Among 10 crystals that contain hafnium, a crystal is sought whose longitudinal speed of sound equals 5.26 km/s, within 0.07 km/s. Each candidate is calculated in turn with SevenNet-0 in SevenNet. Each candidate's volume per atom, from earlier calculations, appears in the table below.

```json
[
  {"candidate": "Zr3Hf2NbZn6", "structure": "Cmm2", "volume per atom (Å³)": 18.46},
  {"candidate": "HfV3CN3", "structure": "P4mm", "volume per atom (Å³)": 9.81},
  {"candidate": "HfN", "structure": "WC type", "volume per atom (Å³)": 11.99},
  {"candidate": "HfWC", "structure": "P3m1", "volume per atom (Å³)": 14.35},
  {"candidate": "HfTi6N7", "structure": "C2/m", "volume per atom (Å³)": 9.94},
  {"candidate": "HfTi3Mn4", "structure": "Fmmm", "volume per atom (Å³)": 14.12},
  {"candidate": "Hf2TeN2", "structure": "P-3m1", "volume per atom (Å³)": 16.38},
  {"candidate": "Zr2Hf2NbN5", "structure": "R3m", "volume per atom (Å³)": 11.82},
  {"candidate": "BaSr2Hf3O9", "structure": "P4/mmm", "volume per atom (Å³)": 14.41},
  {"candidate": "BaHf2SnO6", "structure": "Pmm2", "volume per atom (Å³)": 14.76}
]
```

Guided by earlier results for crystals that contain hafnium, in which a larger volume per atom mostly came with a lower longitudinal speed of sound, the search picks its candidates accordingly.

The first candidate is HfV3CN3, with a calculated longitudinal speed of sound of 6.00 km/s. This is too high, so a crystal with a larger volume per atom comes next: HfN, whose volume per atom is 11.99 Å³. It gives 5.42 km/s. Because the last result is too high, HfTi3Mn4 is chosen next for its larger volume per atom, 14.12 Å³. It yields 5.26 km/s. The result matches the target of 5.26 km/s within the tolerance, so this is the crystal that was looked for.